Among 16 films that contain tellurium, a crystal with a surface energy of 0.155 J/m² is sought, within a tolerance of 0.010 J/m². Each candidate is calculated in turn, with PET-OMat-S in UPET 0.3.1. The mean nearest-neighbour distance of each candidate is known from earlier calculations and is listed below.

```json
[
  {"candidate": "MnTe(10-10)", "crystal structure": "NiAs type", "film": "7.3 Å", "mean nearest-neighbour distance (Å)": 2.7565},
  {"candidate": "CdTe(11-20)", "crystal structure": "wurtzite", "film": "9.2 Å", "mean nearest-neighbour distance (Å)": 2.8118},
  {"candidate": "Mg4Te3Se(010)", "crystal structure": "Cm", "film": "6.8 Å", "mean nearest-neighbour distance (Å)": 2.6661},
  {"candidate": "Mn3CdTe4(10-10)", "crystal structure": "P-3m1", "film": "3.7 Å", "mean nearest-neighbour distance (Å)": 2.8143},
  {"candidate": "Al2TeC(11-20)", "crystal structure": "R3m", "film": "3.6 Å", "mean nearest-neighbour distance (Å)": 2.0745},
  {"candidate": "Sc2Te2Se(11-20)", "crystal structure": "P-6m2", "film": "6.5 Å", "mean nearest-neighbour distance (Å)": 2.7058},
  {"candidate": "CdPbTeS(11-20)", "crystal structure": "R3m", "film": "6.3 Å", "mean nearest-neighbour distance (Å)": 2.6955},
  {"candidate": "Pb3TeSeS(010)", "crystal structure": "Imm2", "film": "12.6 Å", "mean nearest-neighbour distance (Å)": 2.8911},
  {"candidate": "ZrMoTe8(100)", "crystal structure": "P422", "film": "13.1 Å", "mean nearest-neighbour distance (Å)": 2.8708},
  {"candidate": "ZnInAsTe(11-20)", "crystal structure": "R3m", "film": "6.4 Å", "mean nearest-neighbour distance (Å)": 2.5596},
  {"candidate": "GaCuTe2(11-20)", "crystal structure": "R-3m", "film": "8.1 Å", "mean nearest-neighbour distance (Å)": 2.6405},
  {"candidate": "MgZn4Te4Se(100)", "crystal structure": "Imm2", "film": "4.4 Å", "mean nearest-neighbour distance (Å)": 2.5638},
  {"candidate": "BiSb3Te5Se(010)", "crystal structure": "Cm", "film": "4.3 Å", "mean nearest-neighbour distance (Å)": 2.7591},
  {"candidate": "Mg4TeS3(11-20)", "crystal structure": "P3m1", "film": "6.2 Å", "mean nearest-neighbour distance (Å)": 2.4484},
  {"candidate": "Zn3Cd2TeS4(11-20)", "crystal structure": "R3m", "film": "6.1 Å", "mean nearest-neighbour distance (Å)": 2.3919},
  {"candidate": "Ge2TeS(010)", "crystal structure": "Cm", "film": "6.0 Å", "mean nearest-neighbour distance (Å)": 2.5046}
]
```

In earlier work on films that contain tellurium, crystals with a larger mean nearest-neighbour distance have mostly shown a lower surface energy. The next candidate is chosen with this in mind.

1. The first calculation, for Al2TeC(11-20), yielded 0.404 J/m².
2. The value lies above the target. The next calculation was for Mg4TeS3(11-20), which has a larger mean nearest-neighbour distance (2.4484 Å), and the result was 0.409 J/m².
3. The rule of thumb did not hold for Mg4TeS3(11-20), whose result lies further from the target. The mean nearest-neighbour distance alone is not decisive, so the search proceeds. As the value is too high, the search moved to a larger mean nearest-neighbour distance, choosing ZrMoTe8(100) (2.8708 Å). The calculation gave 0.110 J/m².
4. The straight line through the two latest results met the target at a mean nearest-neighbour distance of about 2.8072 Å, and CdTe(11-20), at 2.8118 Å, was the nearest candidate left. It gave 0.156 J/m².

This identifies the crystal in question, and no further candidates were examined.